Goal: find which of 11 crystals of space group C2/c has a band gap of 3.03 eV, within 0.10 eV. The band gap is calculated for one candidate at a time with PBE in SIESTA.

From earlier calculations, mean nearest-neighbour distance for each candidate is as follows.

| candidate | mean nearest-neighbour distance (Å) |
|---|---|
| Zr3HfO8 | 2.08 |
| TiO2 | 1.82 |
| CaTiCl5 | 2.46 |
| AuPt3 | 2.80 |
| K3Bi2 | 3.43 |
| TaAsO5 | 1.79 |
| TaPO5 | 1.67 |
| CaVCl5 | 2.43 |
| Zr3HfSe8 | 2.66 |
| Cr2F5 | 1.94 |
| Zr3HfS8 | 2.53 |

The choice follows earlier results for crystals of space group C2/c: those with a larger mean nearest-neighbour distance mostly have a smaller band gap. The first candidate is Cr2F5. Its band gap comes out as 0.27 eV. To raise the result, the next crystal has a smaller mean nearest-neighbour distance: TaAsO5, at 1.79 Å. Its calculation gives 3.04 eV. That matches the target of 3.03 eV within the tolerance. Search done after two runs.